We have 14 crystals that contain zinc, and we want to find one with a band gap of 0.43 eV, within 0.09 eV. The band gap is calculated with PW91 in FLEUR MaX-R8.1, one candidate at a time. Before these calculations, the crystal structures had been relaxed with PBEsol.

Before we start, it helps to look at the known mean atomic mass of each candidate, listed below.

```
candidate   structure  mean atomic mass (u)
KZnAs        P6_3/mmc                 59.80
LaMn4Zn8       I4/mmm                 67.82
MgZnO2          P-6m2                 30.42
ZnRh2O4        spinel                 47.89
YZn5           P6/mmm                 69.30
MnZn3            Cmmm                 62.77
ZnCdSeS          P3m1                 72.21
Mg4ZnCdO6       P-3m1                 30.92
ZnHgSeS           R3m                 94.25
ZnS          wurtzite                 48.72
MgZn2CdO4        P3m1                 41.43
Hf4ZnGa6Ag       C2/m                108.80
Mg3ZnO4          Pmmm                 25.29
ZnSiAs2         I-42d                 60.83
```

Among crystals that contain zinc, a higher mean atomic mass mostly goes together with a smaller band gap, as earlier results show. This gives us a useful hint for choosing the next candidate.

Our first choice is YZn5, and the calculation gives 0.00 eV. Since the value is too low, a crystal with a lower mean atomic mass is chosen next. This is KZnAs, with 59.80 u, and it gives 0.44 eV. Because this result is within the tolerance, this crystal is the one we were looking for.